### A search of crystals that contain tungsten for a given formation energy

Which of the 11 crystals that contain tungsten has a formation energy of -0.8654 eV/atom? A result within 0.1000 eV/atom is accepted, and the formation energy is obtained for each candidate separately from r2SCAN calculations in VASP 6.6.1. The following values of the mean nearest-neighbour distance are available from earlier calculations.

| candidate | structure | mean nearest-neighbour distance (Å) |
|---|---|---|
| RuWC | R3m | 2.12 |
| NbW5 | Cmmm | 2.74 |
| Pd7W | Fm-3m | 2.76 |
| Al3IrW | I4mm | 2.62 |
| V2WMoO8 | P1 | 1.91 |
| Ba2CaWO6 | I4/m | 2.14 |
| TiW | R3 | 2.59 |
| ZrWMoN3 | Cmc2_1 | 2.18 |
| Sr2MgWO6 | P4/mbm | 2.06 |
| NbWMoSi6 | Fmm2 | 2.62 |
| Ta2WMoN4 | P3m1 | 2.18 |

The selection is guided by earlier results for crystals that contain tungsten, in which a larger mean nearest-neighbour distance mostly accompanies a higher formation energy.

NbWMoSi6 is calculated first. The result is -0.3920 eV/atom.

A value above the target calls for a crystal with a smaller mean nearest-neighbour distance. The choice falls on TiW (2.59 Å), which yields 0.0656 eV/atom.

Against expectation, TiW has taken the search further from the target. Thus the mean nearest-neighbour distance alone does not decide the outcome, and further candidates must be tried. As the result is too high, ZrWMoN3 is taken next, its mean nearest-neighbour distance of 2.18 Å being smaller. The calculation gives -0.8079 eV/atom.

This crystal meets the target within the tolerance, and no further candidates are examined after three runs.